We sought which of 11 films that contain tellurium has an electron affinity of 3.761 eV, within 0.030 eV, calculating the electron affinity one candidate at a time with PBE in VASP 6.6.1. The geometries were taken from earlier relaxations performed with LDA. For each candidate, the table below gives the band gap obtained in earlier calculations.

| candidate | crystal structure | film | band gap (eV) |
|---|---|---|---|
| Pb2TeSe(11-20) | R-3m | 8.8 Å | 0.883 |
| MgSnTeS(11-20) | R3m | 18.3 Å | 0.474 |
| Ge2SnTe2Se(11-20) | P3m1 | 6.2 Å | 0.305 |
| InTlTe2(101) | I4/mcm | 10.7 Å | 0.504 |
| ZnHg4Te5(100) | Imm2 | 9.0 Å | 0.855 |
| Cs2TeCl6(111) | Fm-3m | 11.6 Å | 2.507 |
| Ge5Te4S(010) | Cm | 6.1 Å | 0.406 |
| SnPb2TeSe2(110) | I4/mmm | 9.2 Å | 0.257 |
| InCuTe2(110) | I-42d | 6.5 Å | 0.204 |
| Pb3TeSeS(11-20) | P3m1 | 8.6 Å | 1.034 |
| PbTe(110) | rock salt | 18.1 Å | 0.637 |

The choice among the candidates is guided by earlier results for films that contain tellurium, in which a larger band gap mostly came with a smaller electron affinity.

Calculated first, Ge5Te4S(010) has an electron affinity of 4.225 eV. As the result is too high, Pb2TeSe(11-20) was taken next because of its larger band gap, 0.883 eV, and it gives 3.769 eV. The search therefore ends with this crystal, which is the one that was sought.